Target elastic constant C33 within crystals that contain antimony

Which of 9 crystals that contain antimony has an elastic constant C33 of 248.6 GPa within 4.0 GPa? Elastic constant C33 is calculated one candidate at a time with HSE06 in the unnamed plane-wave code. Known formation energies of the candidates, taken from earlier calculations, are listed below.

| candidate | formation energy (eV/atom) |
|---|---|
| InSb2BrO4 (P4/mmm) | −1.28 |
| Sr2NiCuSb2 (P-6m2) | −0.78 |
| BaCa3Sb2O (I4mm) | −1.75 |
| Al2GaSbAs2 (P3m1) | −0.43 |
| BaSr3Sb2O (I4mm) | −1.72 |
| BaSr2CaSb2O (I4mm) | −1.69 |
| GaB2SbAs2 (P3m1) | 0.05 |
| GaIn3Sb2P2 (R3m) | −0.25 |
| Ba2AgSbO6 (I4/m) | −1.67 |

The search is guided by earlier results for crystals that contain antimony: where the formation energy is higher, the elastic constant C33 is mostly higher as well.

1. Candidate 1 is Sr2NiCuSb2, with an elastic constant C33 of 77.5 GPa.
2. Since the target is undershot, the next candidate is GaIn3Sb2P2, whose formation energy is higher at −0.25 eV/atom, and it returns 115.1 GPa.
3. Since the result falls short, the next pick has a higher formation energy: GaB2SbAs2 at 0.05 eV/atom, yielding 246.3 GPa.

This crystal is the one looked for, and the search ends here.